Transverse speed of sound among crystals of space group Pnnm

The task is to find a crystal with a transverse speed of sound of 3.723 km/s, within 0.100 km/s, among 11 crystals of space group Pnnm. The transverse speed of sound of each candidate is computed separately with r2SCAN in VASP.

For each candidate, the mean nearest-neighbour distance from earlier calculations is:

```
candidate,mean nearest-neighbour distance (Å)
RuP2,2.272
FeSe2,2.361
RuBi2,2.732
RuAs2,2.456
PtGe2,2.505
InSe,2.649
RuSb2,2.643
FeTe2,2.552
InS,2.525
FeP2,2.236
CaCl2,2.745
```

For crystals of space group Pnnm, earlier results indicate that the transverse speed of sound is mostly lower where the mean nearest-neighbour distance is larger. The choice of candidates follows this trend.

1. The first candidate is InS. Its transverse speed of sound comes out as 2.012 km/s.
2. The result is below target, so a smaller mean nearest-neighbour distance is called for. RuP2 has 2.272 Å and comes out at 4.970 km/s.
3. A straight line through the last two results puts the target at a mean nearest-neighbour distance of about 2.379 Å. Of the remaining candidates, FeSe2 comes nearest (2.361 Å). It gives 3.763 km/s.

The result meets the target of 3.723 km/s, so this is the crystal that was looked for.